Screening crystals of space group Pm by minimum direct gap

Using PBE+D3(BJ) in VASP, the minimum direct gap was calculated for one candidate at a time, to find which of 13 crystals of space group Pm reaches 0.842 eV, within 0.020 eV. Previous calculations already provide the volume per atom for all candidates. They are collected in the table.

| candidate | volume per atom (Å³) |
|---|---|
| In4Se3S | 28.565 |
| Mo4TeSe4S3 | 19.267 |
| Ga4Se3S | 23.687 |
| GaIn3S4 | 24.887 |
| Mo4Te5S3 | 21.644 |
| ZrHf3Se2S6 | 22.280 |
| ScNbP2I2 | 26.771 |
| Al4Se3S | 23.753 |
| ScNbP2Br2 | 22.706 |
| W4TeSe7 | 20.446 |
| Ta2Re2Se3S5 | 18.604 |
| CrWO6 | 14.907 |
| Mo4TeSe6S | 19.984 |

Earlier results for crystals of space group Pm show that those with a larger volume per atom mostly have a smaller minimum direct gap. This guides the choice of the next candidate.

The first candidate is ScNbP2Br2, whose minimum direct gap comes out at 0.869 eV. Above the target, so the search turns to a larger volume per atom. For Ga4Se3S, with a volume per atom of 23.687 Å³, the result is 0.954 eV. The result for Ga4Se3S moved away from the target, against the rule of thumb, so the volume per atom is not all that matters. The search continues. Since the value is too high, the next candidate should have a larger volume per atom. That is Al4Se3S, at 23.753 Å³, and it yields 1.217 eV. Contrary to the rule of thumb, Al4Se3S took the value further from the target. The volume per atom is evidently not the only factor, so the search carries on. Since the value is too high, the next candidate should have a larger volume per atom. That is ScNbP2I2, at 26.771 Å³, and it yields 0.767 eV. Drawing a straight line through the two most recent results gives a volume per atom of roughly 26.268 Å³. Among those left, GaIn3S4 (24.887 Å³) is nearest, and its result is 0.830 eV. This crystal is the one we were looking for, so the search stops here.